We want to find the biaxial strain in the (001) plane at which KTcO4 (I4_1/a) has an effective electron mass of 2.57 mₑ, within 0.01 mₑ. The runs are done with PBEsol, using CP2K. It is worth stating the constraint explicitly: the only settings available for runs are -1.6, -0.8, 0, +0.8 and +1.6 %.

We begin at 0 % and obtain 2.50 mₑ. The value is below the target. With a single point the direction is not yet known, so a second run follows at −1.6 %. It gives 2.45 mₑ. A linear estimate from the last two runs puts the target at roughly +2.24 %. The nearest setting is +1.6 %, which gives 2.57 mₑ. This is within the tolerance, and the search is complete after three runs.